# Finding the strain along [100] under uniaxial stress at which Al4Se3S3 (P2/m) reaches the wanted uniaxial stress

The task is to find the strain along [100] under uniaxial stress giving Al4Se3S3 (P2/m) a uniaxial stress of −1.01 GPa, to within 0.20 GPa. Runs are done with MACE-MPA-0+D3(BJ) in MACE 0.3.16. Calculations can be run at -1.5, -0.75, +0.75 and +1.5 % and at no other settings.

Starting at −1.5 % gives −1.82 GPa.

The value so far is too low. Since more stretching needs more tensile stress, the next run used −0.75 %, which gave −0.89 GPa.

This is within tolerance of the target, so the search ends.